# Setting share of Si replaced by Sn so that Si (I4/mmm) has the wanted Young's modulus

Search over share of Si replaced by Sn for Si (I4/mmm): the Young's modulus should come to 121 GPa within 4 GPa. Calculations: PBEsol, CP2K. Only the settings 0, 25, 50, 75 and 100 % are open for runs.

Initial setting 75 % gives 51 GPa. Too low. One run does not show which way to go, so a second run is made at 25 %: 92 GPa. Right direction, not far enough. Next at 0 %: 118 GPa. That lies close enough to the target of 121 GPa, and the search stops here after three runs.

The full set of runs follows, in order of execution.

```
share replaced (%),Young's modulus (GPa)
75,51
25,92
0,118
```